Target formation energy: a search through crystals of space group Pm

Calculations with PBE+D3(BJ) in GPAW were run on 15 crystals of space group Pm, one at a time, to find one whose formation energy reached -0.29 eV/atom within 0.04 eV/atom. Candidates, with their mean atomic mass already known:

| candidate | mean atomic mass (u) |
|---|---|
| Ga8Te2Se5S | 77.49 |
| Bi4Te3Se2S | 140.87 |
| Re3MoTe8 | 139.61 |
| AlGaIn2Se2S2 | 68.55 |
| NbVW2SeS7 | 67.91 |
| NbGaSe2S2 | 64.12 |
| SnTeS | 92.79 |
| W4Se7S | 110.02 |
| Mo2Sn2Se7S | 84.51 |
| GeSnSeS3 | 61.08 |
| W4As3Te2Br3 | 121.25 |
| WMo3Se4S4 | 76.32 |
| SbAsSeSI2 | 93.59 |
| CrMoS3O3 | 36.52 |
| Na2PH2Cl | 19.07 |

The next candidate was chosen using earlier results for crystals of space group Pm, in which a higher mean atomic mass mostly came with a higher formation energy.

A first calculation on Mo2Sn2Se7S gave a formation energy of -0.36 eV/atom.

Too low, so a crystal with a higher mean atomic mass was taken next: SnTeS (mean atomic mass 92.79 u). It gave -0.28 eV/atom.

With -0.28 eV/atom, SnTeS was close enough to -0.29 eV/atom. The search ended after two runs.